This search looked among 12 crystals that contain titanium for one with a mean nearest-neighbour distance of 2.0215 Å, within 0.0300 Å. Candidates were calculated one after another using PBEsol in GPAW 26.7.0.

The table below gives the known mean atomic mass of each candidate.

| candidate | structure | mean atomic mass (u) |
|---|---|---|
| TiSi3Ge4 | P-43m | 52.83 |
| Hf2TiN2O | I4/mmm | 74.81 |
| HfTiSn2O8 | I-42m | 49.31 |
| SrTi2SnO6 | P4mm | 39.81 |
| TiRuSi4 | R-3m | 43.55 |
| TiSe | NiAs type | 63.42 |
| TiC | P3m1 | 29.94 |
| TiTaSi2 | R-3m | 71.25 |
| Ti3AlRh4 | Im-3m | 72.78 |
| YTiSi | P4/nmm | 54.95 |
| TiSn3O6 | P4/mmm | 50.00 |
| Ti4ZnSnC2 | P-6m2 | 49.95 |

For crystals that contain titanium, earlier results indicated that the mean nearest-neighbour distance is mostly larger where the mean atomic mass is higher. This was used to pick candidates. Ti3AlRh4 was taken as the first candidate. Its mean nearest-neighbour distance was 2.6448 Å. To bring the value down, a lower mean atomic mass was needed. SrTi2SnO6, with a mean atomic mass of 39.81 u, came next and gave 2.0128 Å. This crystal satisfied the target within the tolerance, and no further candidates were checked.